The aim here is to find the biaxial strain in the (001) plane at which the density of CuAuPd4Sn2 (Pmmm) reaches 12.23 g/cm³, to within 0.02 g/cm³. This was done with calculations using PBEsol in the unnamed code. It should be said that runs could only be carried out at -4.5, -3, -1.5 and 0 %, and no intermediate settings were considered.

At 0 %, the first calculation gives 12.11 g/cm³. It is known that stretching a crystal usually lowers its density. As the result up to this point was too low, this pointed towards -1.5 %, which gave 12.22 g/cm³. The result is within the tolerance of the target, so the search finished after two runs.